**Search over biaxial strain in the (001) plane for a target volume per atom of AlInPt (half-Heusler)**

The question addressed is at which biaxial strain in the (001) plane the volume per atom of AlInPt (half-Heusler) reaches 20.042 Å³, within 0.030 Å³. This is answered by r2SCAN calculations in VASP 6.6.1. Only the settings 0, +1.2, +2.4 and +3.6 % are available for the runs.

A first run was made at 0 %, giving 19.655 Å³.

The result so far is too low. Given that stretching a crystal usually gives it more volume, the appropriate next setting is +1.2 %, and the value obtained with it is 19.829 Å³.

The linear estimate based on the last two runs is about +2.7 %. Since +2.4 % is the nearest available setting, it was chosen, giving 20.028 Å³.

The value is accepted, since it falls within the tolerance of the target. The search ends after three runs.